Picking a crystal with a set mean nearest-neighbour distance from crystals of two elements

The question is which of 15 crystals of two elements has a mean nearest-neighbour distance of 2.3631 Å, within 0.0200 Å. The mean nearest-neighbour distance is calculated with PBEsol in VASP 6.6.1, one candidate at a time. The table lists the known mean atomic mass for each candidate.

| candidate | structure | mean atomic mass (u) |
|---|---|---|
| LiAu | NiAs type | 102.0 |
| Ti3Mn | Cu3Au type | 49.6 |
| Fe7Ru | Im-3m | 61.5 |
| Fe3S4 | C2/m | 42.3 |
| FeCo2 | CdI2 type | 57.9 |
| Mn5Se8 | C2/m | 69.7 |
| LaAu | CsCl type | 167.9 |
| AgAu2 | P-3m1 | 167.3 |
| Si4Ge | R-3m | 37.0 |
| Zr3Pd5 | P4/mmm | 100.7 |
| Co2Pd | I4/mmm | 74.8 |
| YP | zinc blende | 59.9 |
| Sn5C3 | Cm | 78.7 |
| HfCo | CsCl type | 118.7 |
| EuGa2 | P6/mmm | 97.1 |

Earlier results for crystals of two elements show that those with a higher mean atomic mass mostly have a larger mean nearest-neighbour distance, which helps guide the choice. For AgAu2, the first candidate, the calculation gives 2.8566 Å. Since the result is above the target, I picked EuGa2, with a lower mean atomic mass of 97.1 u, and got 2.7465 Å. To bring the value down, Si4Ge is next, as its mean atomic mass is lower (37.0 u). The result is 2.3591 Å. This crystal matches 2.3631 Å within tolerance, which ends the search.